We ask at which pressure the lattice parameter b of K2CuAs (Cmcm) reaches 7.379 Å, within 0.010 Å. We answer this with PBE calculations in VASP. Calculations are available only at 0, 1.5, 3 and 4.5 GPa.

The initial setting is 0 GPa. It yields 7.623 Å. The result to date is too high. The next step follows from the fact that pressure usually shortens the lattice parameters. Setting 3 GPa gives 7.446 Å.

We draw a straight line through the last two results. It reaches the target at about 4.1 GPa. At 4.5 GPa, the nearest option, we obtain 7.378 Å. The search is complete after three runs, as this result lies within the tolerance.